**Search among crystals of two elements for a given transverse speed of sound**

The aim is to find which of 10 crystals of two elements has a transverse speed of sound of 1.37 km/s, within 0.09 km/s. The transverse speed of sound is calculated for one candidate at a time with PET-OMAD-S in UPET 0.3.1. Earlier calculations give the volume per atom for every candidate, as shown in the following table.

```json
[
  {"candidate": "HgTe", "structure": "rock salt", "volume per atom (Å³)": 26.99},
  {"candidate": "Ta3B2", "structure": "P4/mbm", "volume per atom (Å³)": 12.39},
  {"candidate": "YSi", "structure": "Cmcm", "volume per atom (Å³)": 21.05},
  {"candidate": "Si3Ge11", "structure": "R3m", "volume per atom (Å³)": 22.08},
  {"candidate": "YIn", "structure": "CsCl type", "volume per atom (Å³)": 25.43},
  {"candidate": "Mg3Hg", "structure": "Cu3Au type", "volume per atom (Å³)": 20.75},
  {"candidate": "ZrO2", "structure": "P4_2/nmc", "volume per atom (Å³)": 11.08},
  {"candidate": "Nb3W", "structure": "Fm-3m", "volume per atom (Å³)": 17.01},
  {"candidate": "Si7Sn", "structure": "Amm2", "volume per atom (Å³)": 21.59},
  {"candidate": "MgS", "structure": "zinc blende", "volume per atom (Å³)": 22.54}
]
```

The candidates are crystals of two elements. For such crystals of two elements, earlier results link a larger volume per atom with a lower transverse speed of sound in most cases. The choice relies on this link. The first candidate is Si3Ge11, with a transverse speed of sound of 2.98 km/s. The value exceeds the target, so the search moves to a larger volume per atom. HgTe, at 26.99 Å³, gives 1.27 km/s. Fitting a straight line to the last two points gives a target volume per atom near 26.70 Å³. YIn, with 25.43 Å³, is the nearest candidate left and gives 1.85 km/s. No remaining candidate has a volume per atom between 25.43 Å³ and 26.99 Å³, which is where the results and the search rule place the wanted crystal. The search therefore ends without a match after three runs. Of the crystals computed, HgTe came closest, with 1.27 km/s.